To find a crystal among 10 niobium-doped crystals with a maximum gap near the Fermi level of 4.1 eV (within 0.1 eV), candidates were calculated one after another at the r2SCAN level using VASP.

For each candidate, the table below gives the distance to the site's neighbours obtained in earlier calculations.

| candidate | crystal structure | defect | mean distance to neighbours (Å) |
|---|---|---|---|
| HfTiO4 | P2_12_12 | Nb-doped, cell of 24 atoms | 2.0144 |
| ZrHf2SnO8 | Pmmm | Nb-doped, cell of 24 atoms | 2.0707 |
| ZnSnP2 | I-42d | Nb-doped, cell of 32 atoms | 2.4332 |
| TiSiC2 | P3m1 | Nb-doped, cell of 36 atoms | 2.0303 |
| Ta2O5 | Cmmm | Nb-doped, cell of 28 atoms | 1.9984 |
| ZrGe3O8 | Immm | Nb-doped, cell of 24 atoms | 2.0261 |
| CaWO4 | I4_1/a | Nb-doped, cell of 24 atoms | 1.8660 |
| BaSr2Ti3O9 | P-3m1 | Nb-doped, cell of 30 atoms | 1.9896 |
| Sn4Se3S5 | R3m | Nb-doped, cell of 24 atoms | 2.5672 |
| Hf2SiGeO8 | I-4 | Nb-doped, cell of 24 atoms | 2.1729 |

Earlier results for niobium-doped crystals show that those with a larger distance to the site's neighbours mostly have a smaller maximum gap near the Fermi level. This guides the choice among the candidates. For the first candidate, Nb-doped HfTiO4, the calculation gives 3.1 eV. As the result is too low, Nb-doped CaWO4 was taken next because of its smaller distance to the site's neighbours, 1.8660 Å, and it gives 4.1 eV. This matches the target of 4.1 eV within the tolerance, so this crystal is the one in question.